# Matching a target shear modulus among crystals of space group Amm2 that contain nitrogen

This search looked for a crystal among 14 crystals of space group Amm2 that contain nitrogen whose shear modulus came to 146.7 GPa within 5.0 GPa, calculating each candidate in turn with MACE-MPA-0 in MACE. Before the search, the volume per atom of each candidate was known from earlier calculations. The values were these.

| candidate | volume per atom (Å³) |
|---|---|
| TaW2CN2 | 10.304 |
| Ga3InAsN3 | 15.278 |
| Ta2Nb3C2N3 | 11.238 |
| Sr3CaZn2N4 | 18.693 |
| SrCa3Zn2N4 | 17.109 |
| W2MoN3 | 9.846 |
| Ti4V4CN7 | 9.077 |
| Ta2NbN3 | 10.888 |
| Hf3MoN2 | 14.674 |
| Al3BP3N | 15.459 |
| Hf3VCN3 | 11.198 |
| Hf2Ta3N5 | 11.212 |
| Ta3V2N5 | 10.126 |
| Al2GaBP3N | 15.773 |

Among crystals of space group Amm2 that contain nitrogen, a larger volume per atom had mostly gone with a lower shear modulus in earlier results, and the candidates were chosen accordingly.

1. The first candidate, Ta2NbN3, gave a shear modulus of 171.3 GPa.
2. A result that high called for a larger volume per atom. The next candidate, Ta2Nb3C2N3, with a volume per atom of 11.238 Å³, gave 129.1 GPa.
3. This was too low, so a crystal with a smaller volume per atom came next: Hf3VCN3, with 11.198 Å³. It gave 142.4 GPa.

This crystal met the tolerance, and the search stopped after three runs.